The ionisation energy of sheets that contain tin and how to select by it

Using LDA calculations in GPAW 26.7.0, one crystal at a time, we look among 14 sheets that contain tin for an ionisation energy of 6.2 eV, within 0.1 eV. We start from structures that had already been relaxed with rev-vdW-DF2.

Earlier calculations give the band gap of each candidate, as listed in the table below.

| candidate | form | band gap (eV) |
|---|---|---|
| PtSn3Se8 | 2 layers | 0.77 |
| PtSnP2Se6 | 2 layers | 0.76 |
| GeSnTe2 | single layer | 0.76 |
| SnAsSe3 | 2 layers | 0.42 |
| Sn2TeSe | single layer | 0.41 |
| SnPS3 | 2 layers | 1.52 |
| SnTe | single layer | 0.54 |
| GeSnBi4Te8 | 2 layers | 0.55 |
| MnSnP2S6 | 2 layers | 0.85 |
| HfSnO3 | 2 layers | 2.53 |
| GeSnO2 | single layer | 1.66 |
| PtSnSe2S2 | 2 layers | 0.61 |
| BaSn2PbF8 | 2 layers | 3.86 |
| Sn2SbS2I3 | 2 layers | 0.83 |

Earlier results give a useful hint here. For sheets that contain tin, a larger band gap mostly goes together with a higher ionisation energy, so we can use the band gap of each candidate to guide the choice.

The search opens with PtSn3Se8, whose ionisation energy is 6.0 eV. We are below the target and therefore move to a larger band gap. For MnSnP2S6, at 0.85 eV, we find 5.6 eV. With MnSnP2S6 the value moved the wrong way, which shows that the band gap is not the only thing that matters. We carry on. We are below the target and therefore move to a larger band gap. For GeSnO2, at 1.66 eV, we find 5.8 eV. This is too low, so we turn to a crystal with a larger band gap: HfSnO3, whose band gap is 2.53 eV. It gives 5.2 eV. This time the rule of thumb fails: HfSnO3 lies further from the target than before, so the band gap cannot be all that counts. The search continues. Since the result is too low, we choose BaSn2PbF8, whose band gap of 3.86 eV is larger. The calculation gives 6.2 eV. This crystal is therefore the one we were looking for.